Selecting among crystals of space group Immm by maximum zone-centre phonon frequency without LO shift

This section records a search among 9 crystals of space group Immm for one with a maximum zone-centre phonon frequency without LO shift of 904 cm⁻¹, with a tolerance of 10 cm⁻¹. Candidates are calculated one after another with MACE-MPA-0 using MACE. For each candidate, the mean nearest-neighbour distance is already known from previous calculations and is tabulated below.

```
candidate,mean nearest-neighbour distance (Å)
CoRu2Si6,2.338
WMo3Si8,2.610
CuAgBi2,2.778
Ta2Nb3N5,2.189
Mn3Al4,2.517
ZrHf3Se8,2.628
Cd5SeS4,2.741
Si3SnO8,1.812
Zr2AlSi2,2.552
```

Previous work on crystals of space group Immm shows that a larger mean nearest-neighbour distance usually goes with a lower maximum zone-centre phonon frequency without LO shift. Within crystals of space group Immm, this serves as a guide when choosing which candidate to calculate.

The first calculation, for ZrHf3Se8, yields 209 cm⁻¹. Since the result falls short of the target, Si3SnO8 is chosen next for its smaller mean nearest-neighbour distance of 1.812 Å. Its value is 910 cm⁻¹. The search therefore ends here, after two runs, with this crystal as the answer.